Using SevenNet-l3i5 in SevenNet, we calculate the surface energy of 13 films with (11-20) faces one after another until one reaches 1.672 J/m² within 0.050 J/m².

Earlier calculations report the mean nearest-neighbour distance of all candidates, and the table below summarises these values.

\begin{tabular}{lrrr}
\hline
candidate & crystal structure & film & mean nearest-neighbour distance (Å) \\
\hline
NbMoB4(11-20) & P6/mmm & 9.2 Å & 1.9745 \\
GaAlSb2(11-20) & R3m & 4.4 Å & 2.6437 \\
MnZnS2(11-20) & P3m1 & 5.8 Å & 2.3225 \\
Cu(11-20) & hcp & 6.4 Å & 2.4708 \\
Nb3VN4(11-20) & P-6m2 & 4.4 Å & 2.0241 \\
CdHgTeS(11-20) & P3m1 & 4.4 Å & 2.5589 \\
MgIn2N2(11-20) & R-3m & 10.0 Å & 2.1715 \\
SrCa4S5(11-20) & R-3m & 4.0 Å & 2.6737 \\
Ni2Pt2SiGe(11-20) & P3m1 & 5.9 Å & 2.3297 \\
AlGaBi2(11-20) & P3m1 & 11.2 Å & 2.7403 \\
AlInSbP(11-20) & R3m & 6.5 Å & 2.4878 \\
Ta2BP(11-20) & R-3m & 5.0 Å & 2.2849 \\
NaBiTe2(11-20) & R-3m & 6.8 Å & 3.0992 \\
\hline
\end{tabular}

The choice follows a trend from earlier results for films with (11-20) faces: those with a larger mean nearest-neighbour distance mostly show a lower surface energy.

We start with CdHgTeS(11-20), whose surface energy comes out at 0.057 J/m².

This is too low, so we turn to a crystal with a smaller mean nearest-neighbour distance: NbMoB4(11-20), with 1.9745 Å, gives 1.649 J/m².

This crystal meets the requirement, and no further candidates need checking.